What thickness of a film with (11-20) faces puts the band gap of BN (wurtzite) at 3.5 eV? Within 0.1 eV is good enough. We try settings one by one with LDA in GPAW 26.7.0. Structures first, then these numbers. The structures were relaxed with PBE. The choices are 3.8, 6.4, 8.9 and 11.5 Å. Those are the only settings we can run.

The first run is at 8.9 Å, and it gives 3.7 eV. We're above the target. Which way to move? One run can't say. So we try 11.5 Å, and get 3.9 eV. Wrong way. Other side, then: 6.4 Å. There we get 3.5 eV. That is close enough to 3.5 eV. The search is done after three runs.